The lattice parameter a of BaTiO3 (R3m) is calculated at several values of share of Ba replaced by Pb with PBE in GPAW, until it reaches 5.6383 Å to within 0.0050 Å. The settings open to calculation are limited to 0, 33.3, 66.7 and 100 %.

A first run at 0 % yields 5.7394 Å. With the first result too high at an end of the range, only one side of the settings was left to try. Setting 66.7 % came next and yielded 5.6729 Å. The change was in the right direction but insufficient. At 100 %, further along, the result is 5.6412 Å. That is close enough to the target of 5.6383 Å, and the search stops after three runs.

Below is the full set of runs, listed in the order performed.

| share replaced (%) | a (Å) |
|---|---|
| 0 | 5.7394 |
| 66.7 | 5.6729 |
| 100 | 5.6412 |